I now ask what biaxial strain in the (110) plane brings the density of Cs2YAgF6 (Fm-3m) to 4.51 g/cm³, allowing a tolerance of 0.01 g/cm³. To find out, I carried out a series of PBE calculations in the unnamed plane-wave code. The available data are limited to the settings 0, +1.5, +3 and +4.5 %.

The run at +4.5 %, with which I began, gives 4.44 g/cm³. The value so far is too low. Since stretching a crystal usually lowers its density, I move to +1.5 %, which gives 4.57 g/cm³. Drawing a straight line through the two most recent points, I expect the target at about +2.9 %. The nearest setting I can use is +3 %, giving 4.51 g/cm³. This meets the target of 4.51 g/cm³ within the tolerance, which concludes the search.